The question addressed here is which of 11 crystals that contain phosphorus has an effective electron mass of 0.163 mₑ, within 0.030 mₑ. The effective electron mass is calculated for one candidate at a time with PBE in VASP 6.6.1.

Previous calculations have established the minimum direct gap of each candidate, and these values are summarized in the table.

| candidate | minimum direct gap (eV) |
|---|---|
| Ga2B2PN3 (Cm) | 1.0 |
| AlBP2 (P3m1) | 1.2 |
| B4Sb2AsP (P-42m) | 0.8 |
| Al2Ga2As3P (Cm) | 0.9 |
| AlP (wurtzite) | 2.4 |
| Al3Ga2As3P2 (R3m) | 1.0 |
| Al4Sb2AsP (R3m) | 0.4 |
| K5Sr2P3 (Fmmm) | 0.4 |
| BaYbPBr (R3m) | 1.5 |
| K4P3Cl3 (Cm) | 1.9 |
| LiPF6 (R-3) | 7.5 |

In crystals that contain phosphorus, a larger minimum direct gap has usually been associated with a larger effective electron mass. This observation, limited to crystals that contain phosphorus, guides the order in which candidates are examined.

The first candidate is K4P3Cl3, and its effective electron mass comes out at 1.466 mₑ.

As the result is too high, K5Sr2P3 is chosen next, its minimum direct gap of 0.4 eV being smaller. It produces 0.183 mₑ.

This crystal thus satisfies the condition of the search, which ends here.